This search looks for the pressure that brings the lattice parameter a of Ta3VO10 (Pm) to 6.623 Å, within 0.010 Å, using WC in SIESTA. The settings open to us are limited to 0, 3, 6 and 9 GPa.

At 6 GPa the result is 6.422 Å.
Next run: 0 GPa, chosen because the value is too low and pressure usually shortens the lattice parameters. It gives 6.628 Å.
This is within the tolerance, so the search ends.
By interpolation between the runs, the setting for exactly 6.623 Å is about 0.15 GPa.